### Finding the share of Cl replaced by I at which KCl (rock salt) reaches a target Debye temperature

Here is how I found the share of Cl replaced by I at which KCl (rock salt) has a Debye temperature of 148.00 K, to within 5.00 K. All runs were done with PBEsol in VASP. The settings open to us are 0, 25, 50, 75 and 100 %, and no other values can be run.

The first setting was 50 %, with a result of 164.61 K.

This was above the target, but with only one run I could not tell which direction to take, so I tried 75 % next and got 145.55 K.

Since this lies within the tolerance, the search was complete after two runs.